Calculations with PBE in CP2K 2026.2 were used to find at which biaxial strain in the (110) plane the volume per atom of LiCl (rock salt) came to 17.217 Å³, within 0.030 Å³. At no setting other than 0, +0.8, +1.6 and +2.4 % was a run possible.

Starting at 0 %, the calculation returned 17.013 Å³. +1.6 % was tried next and gave 17.419 Å³. It had been chosen because the value was too low and because stretching a crystal usually gives it more volume. A linear estimate from the last two runs gave about +0.80 %, and the calculation was therefore made at +0.8 %, the nearest setting, yielding 17.213 Å³. This was within the tolerance, and the search ended.